## Searching films that contain potassium for a target ionisation energy

Which of 14 films that contain potassium has an ionisation energy of 4.74 eV, to within 0.10 eV? The ionisation energy is calculated for one candidate at a time, with PBE in VASP.

Earlier calculations give the band gap of each candidate, as listed in the table below.

| candidate | crystal structure | film | band gap (eV) |
|---|---|---|---|
| KSbS2(001) | C2/c | 8.9 Å | 1.466 |
| K4NaCl5(100) | C2/m | 19.1 Å | 3.708 |
| K3BrCl2(001) | Immm | 13.8 Å | 4.183 |
| K2NaAlAs2(010) | Ibam | 15.1 Å | 0.752 |
| K2TaAgS4(010) | Fddd | 10.1 Å | 1.693 |
| K2Pb2SbP(11-20) | P3m1 | 8.9 Å | 0.399 |
| K2SnTe3(001) | Cmce | 8.8 Å | 1.407 |
| K2CdSiSe4(100) | I-4 | 3.8 Å | 1.586 |
| KLaTi2O6(100) | I-42m | 11.1 Å | 2.381 |
| K2S(111) | antifluorite | 4.3 Å | 1.839 |
| K2PtBr6(111) | Fm-3m | 12.2 Å | 1.363 |
| RbKIBr(110) | P4/mmm | 3.5 Å | 3.906 |
| RbKCl2(110) | P4/mmm | 13.1 Å | 4.750 |
| K2Sn2SbAs(11-20) | P3m1 | 4.3 Å | 0.674 |

For films that contain potassium, previous calculations suggest that the band gap and the ionisation energy tend to rise together. We choose the next candidate on that basis.

The first candidate is K2Sn2SbAs(11-20), whose ionisation energy comes out at 3.13 eV. Too low. A larger band gap should help, so KLaTi2O6(100) is next, with a band gap of 2.381 eV. It gives 5.94 eV. The last two results, joined by a straight line, point to a band gap near 1.652 eV. We therefore try K2TaAgS4(010) (1.693 eV), the nearest remaining candidate, and obtain 5.05 eV. From a straight line through the two most recent results, we need a band gap of about 1.453 eV. KSbS2(001), with 1.466 eV, is the closest of the remaining candidates and gives 4.67 eV. This crystal meets the requirement, so no further candidates need to be checked.